Target: a maximum zone-centre phonon frequency without LO shift of 331.29 cm⁻¹, within 20.00 cm⁻¹, among 10 crystals of space group Cmmm that contain oxygen. Each candidate is calculated separately with SevenNet-0+D3(BJ) in SevenNet. Earlier calculations give the volume per atom of every candidate, listed below.

| candidate | volume per atom (Å³) |
|---|---|
| Si3CO8 | 7.6 |
| Ti2SnPb3O9 | 12.8 |
| HfTi2Pb3O9 | 13.0 |
| Ca2Cl2O | 20.0 |
| SrCaZr2O6 | 13.8 |
| SrZr2PbO6 | 14.3 |
| Sr2Br2O | 26.4 |
| Sr2I2O | 30.1 |
| SiGeO4 | 8.7 |
| Sr2OF2 | 17.2 |

Past results on crystals of space group Cmmm that contain oxygen point one way. A larger volume per atom usually comes with a lower maximum zone-centre phonon frequency without LO shift, and that helps decide what to try.

Sr2Br2O goes first and comes out at 369.55 cm⁻¹.

That's too high, so next is a crystal with a larger volume per atom: Sr2I2O, at 30.1 Å³. It gives 343.21 cm⁻¹.

That matches the target of 331.29 cm⁻¹, and the search is done after two runs.